This search targets a lattice parameter a of 3.2745 Å, within 0.0090 Å, for Si3C (R3m), varying the pressure. All runs use Tersoff in LAMMPS. Runs can be performed at 0, 5, 10 and 15 GPa, and at no other setting.

At 10 GPa, the first run yields 3.2214 Å. It is known that pressure usually shortens the lattice parameters. As the value was too low, the search moved to 0 GPa, and the result was 3.3430 Å. A straight line through the last two runs reaches the target at about 5.6 GPa. The nearest available setting is 5 GPa, which gives 3.2792 Å. This is within the tolerance, and the search was stopped after three runs.